Finding a crystal with a set density among crystals of space group C2 that contain oxygen

To find which of 11 crystals of space group C2 that contain oxygen reaches a density of 2.69 g/cm³ within 0.20 g/cm³, we ran SevenNet-l3i5 calculations in SevenNet, one candidate at a time. Each candidate's mean atomic mass was available before the search:

```
candidate,mean atomic mass (u)
Li4ZrTiO6,22
SiGe2PbO8,42
MgSi2SnO7,28
NaLiTaNbO6,40
Ti2GeO6,29
Cu5Au3O4,81
Li4YSbO6,28
YScTa2O8,52
Si2CO6,18
HfSiO4,45
K2TaNbO6,45
```

The choice followed earlier results for crystals of space group C2 that contain oxygen, in which a higher mean atomic mass was mostly accompanied by a higher density.

We started with Li4YSbO6, which gave 4.34 g/cm³. The value was above the target. We moved to a lower mean atomic mass and took Si2CO6 (18 u), which gave 2.81 g/cm³. This was the crystal we were looking for, so the search ended after two runs.